Using MACE with MACE-MPA-0, the maximum zone-centre phonon frequency without LO shift is calculated for one candidate at a time, to find which of 12 crystals that contain palladium has a value of 154 cm⁻¹, within 10 cm⁻¹.

Each candidate's mean atomic mass is known in advance and appears in the table below.

```
candidate           mean atomic mass (u)
Ni7PdSi8 (Pm)                      46.37
FeNi2Pd (I4/mmm)                   69.91
AuPdPtSn (F-43m)                  154.30
Co2NiPd (P-6m2)                    70.74
Pd2PtIrGe4 (Pm)                   111.33
Co3PdSiGe (Pmma)                   63.99
Ni3PdSi8 (P4/mmm)                  42.26
Ag2Pd7Sn3 (P3m1)                  109.73
Au3Pd3Sb2 (R-3m)                  144.21
Co2Pd5Pt (Pm)                     105.63
LaPd3 (Cu3Au type)                114.54
GaAuPd2Sn (P3m1)                  119.65
```

Earlier results for crystals that contain palladium show that those with a higher mean atomic mass mostly have a lower value of the maximum zone-centre phonon frequency without LO shift. This was used to guide the choice of candidates. The first calculation is for Pd2PtIrGe4 and gives 222 cm⁻¹. This is too high, so the next candidate has a higher mean atomic mass: Au3Pd3Sb2, with 144.21 u. It gives 157 cm⁻¹. Since this lies within the tolerance, this crystal is the one being searched for.